## Which strain along [110] under uniaxial stress yields the wanted volume per atom in BaSrTi2O6 (P4/mmm)

Which strain along [110] under uniaxial stress gives BaSrTi2O6 (P4/mmm) a volume per atom of 12.03 Å³? A deviation of up to 0.01 Å³ is accepted. The volume per atom is calculated with PBEsol in VASP 6.6.1. Only -2.4, -1.6, -0.8 and 0 % are open to calculation.

Start at −1.6 %. This gives 12.08 Å³. Current value: too high. Because stretching a crystal usually gives it more volume, we move to −2.4 %. Result: 12.03 Å³. This is within the tolerance. The search ends.